Among 9 crystals of the Cu3Au type, a crystal is sought whose longitudinal speed of sound equals 4.18 km/s, within 0.10 km/s. Each candidate is calculated in turn with MACE-MPA-0 in MACE 0.3.16.

The mean atomic mass is already known for every candidate and is listed below.

| candidate | mean atomic mass (u) |
|---|---|
| Ni3Tc | 68 |
| CuPt3 | 162 |
| MnPd3 | 94 |
| Co3Tc | 68 |
| HfAl3 | 65 |
| ZrAl3 | 43 |
| LuGa3 | 96 |
| Au3Pt | 196 |
| TiAl3 | 32 |

Earlier results for crystals of the Cu3Au type show that those with a higher mean atomic mass mostly have a lower longitudinal speed of sound, and this guides the choice.

As a starting point, Au3Pt is calculated, giving a longitudinal speed of sound of 3.28 km/s.

This is too low, so a crystal with a lower mean atomic mass comes next: CuPt3, whose mean atomic mass is 162 u. It gives 4.18 km/s.

The result matches the target of 4.18 km/s within the tolerance, so this is the crystal that was looked for.